Finding the strain along a shortest lattice vector under uniaxial stress at which Sb4Te3Se3 (single layer) reaches a target electron affinity

The electron affinity of Sb4Te3Se3 (single layer) should come to 4.74 eV, within 0.01 eV. Calculations in GPAW with PBE show at which strain along a shortest lattice vector under uniaxial stress this happens. Runs are possible only at 0, +0.75, +1.5 and +2.25 %.

Starting at +2.25 %, the calculation returns 4.80 eV. The first run uses the setting at one end of the range and gives a value that is too high. Only settings on one side remain, so +1.5 % comes next. It gives 4.75 eV. This meets the target of 4.74 eV within the tolerance, and the search stops.